## A search over pressure for a chosen lattice parameter c of VSnS4 (Cmmm)

The aim was to find the pressure at which the lattice parameter c of VSnS4 (Cmmm) reached 3.605 Å, within 0.003 Å. This was done with SevenNet-0 calculations in SevenNet 0.13.0. The calculations were restricted to the settings 0, 1.5, 3 and 6 GPa, and no other values were accessible.

The search began at 0 GPa, which gave 3.659 Å. Because pressure usually shortens the lattice parameters, and the value obtained so far was too high, the appropriate next setting was 1.5 GPa. It gave 3.644 Å.

A linear estimate from the last two runs put the target at about 5.4 GPa, so the next run was made at the nearest available setting, 6 GPa. It gave 3.604 Å. The result lay within the tolerance of the target, so the search for 3.605 Å was complete after three runs.